Which of 10 crystals of four elements has a formation energy of -0.95 eV/atom within 0.08 eV/atom? To answer this, candidates were calculated one after another using r2SCAN as implemented in the unnamed code. The following table lists, for each candidate, the volume per atom established in earlier calculations.

| candidate | structure | volume per atom (Å³) |
|---|---|---|
| LaScIn2O6 | P-6m2 | 14.70 |
| ZrHfTa2Si2 | Fmm2 | 17.23 |
| NbAl2SbO8 | Cm | 11.75 |
| ZrHfRuN3 | P3m1 | 11.04 |
| La3Eu3Ga2O10 | Fmm2 | 14.44 |
| SnPb3Se2S2 | Pmmm | 27.61 |
| SnPb4Te2S3 | I4mm | 29.58 |
| In2Cu2SnSb | P-4m2 | 21.80 |
| Ba2LuCu3O6 | P4/mmm | 14.53 |
| Zr2V2SiGe | P4mm | 16.58 |

Previous results for crystals of four elements show a general tendency for the formation energy to be higher when the volume per atom is larger, and candidates were chosen with this in mind.

Starting with ZrHfTa2Si2, the calculated formation energy is -0.70 eV/atom. This is too high, so a crystal with a smaller volume per atom was chosen next: LaScIn2O6, with a volume per atom of 14.70 Å³. It gives -2.49 eV/atom. From the last two results, a linear estimate gives a volume per atom of approximately 16.88 Å³. Among the candidates not yet calculated, Zr2V2SiGe (16.58 Å³) is nearest, and its value is -0.79 eV/atom. After three runs, the search was stopped without a match. On the basis of the results obtained and the rule used to guide the search, the crystal sought should have a volume per atom between 14.70 Å³ and 16.58 Å³, but none of the untried candidates falls within this range. The closest value found was that of Zr2V2SiGe, at -0.79 eV/atom.